For NbN (WC type), the question was at which shear strain between [11-20] and [0001] its mean nearest-neighbour distance would equal 2.207 Å, within 0.002 Å. It was answered with r2SCAN calculations run in the unnamed plane-wave code. Only 0, +1.2, +2.4 and +3.6 % were available as settings for the runs.

The search began at 0 %, which gave 2.230 Å. The value from the first run, made at the edge of the available settings, was too high. This left settings on one side only. +1.2 % came next and gave 2.219 Å.

The straight line through the two latest points met the target at about +2.5 %. At +2.4 %, the nearest available setting, the result was 2.208 Å. This met the target within the tolerance. In all, three runs were made.